## Picking out one of the crystals that contain bismuth by its elastic constant C11

Out of 9 crystals that contain bismuth, which one has an elastic constant C11 of 67 GPa, within 4 GPa? We calculate elastic constant C11 one candidate at a time with PBEsol in VASP.

From earlier calculations we already know the mean nearest-neighbour distance for every candidate. The table lists them.

```
candidate              mean nearest-neighbour distance (Å)
Al5BiP4 (I-4)                                         2.40
Li3Bi (Fm-3m)                                         2.88
AlInBi2 (P-4m2)                                       2.80
BaMg2Bi2 (P-3m1)                                      3.07
Sc3BBi (Pm-3m)                                        2.51
InAuBi (half-Heusler)                                 2.94
Al2GaBiAs2 (I-4m2)                                    2.52
Na3Bi (Fm-3m)                                         3.29
MgNiBi (half-Heusler)                                 2.68
```

Here's a helpful pattern: among crystals that contain bismuth, the mean nearest-neighbour distance and the elastic constant C11 tend to move in opposite directions. A larger mean nearest-neighbour distance mostly means a lower elastic constant C11. The first candidate is Sc3BBi, which gives 195 GPa. The value being too high, the search turns to Na3Bi, which has a larger mean nearest-neighbour distance (3.29 Å). Its calculated value is 24 GPa. A linear estimate from the last two runs points to a mean nearest-neighbour distance of around 3.09 Å. So next is BaMg2Bi2, at 3.07 Å, and the result is 67 GPa. That matches the target of 67 GPa within the tolerance, so this crystal is the one we wanted.